At which strain along [0001] under uniaxial stress does Zn5SeS4 (R3m) have a mean nearest-neighbour distance of 2.3382 Å, within 0.0010 Å? This is determined with PBEsol calculations in VASP 6.6.1. Only the following settings are available for runs: -2, -1, 0, +1 and +2 %.

A first calculation at 0 % yields 2.3307 Å. The value is too low. Since stretching a crystal usually moves its atoms apart, the next run uses +1 %, which gives 2.3383 Å. With this result inside the tolerance, the search ends. It took two runs.